The question for FeS2 (Pnnm) is which biaxial strain in the (001) plane puts its minimum direct gap at 1.399 eV, allowing 0.020 eV either way. We find out with r2SCAN calculations in GPAW 26.7.0. Calculations were possible only at -1.5, 0, +1.5 and +3 %.

At 0 %, the first calculation gives 1.664 eV.

That is too high, and one run does not tell us which way to go, so a second run follows at +1.5 %. It gives 1.564 eV.

The straight line through the last two points meets the target at roughly +4.0 %. At +3 %, the closest available setting, the result is 1.409 eV.

That is close enough to the target of 1.399 eV, and the search stops after three runs.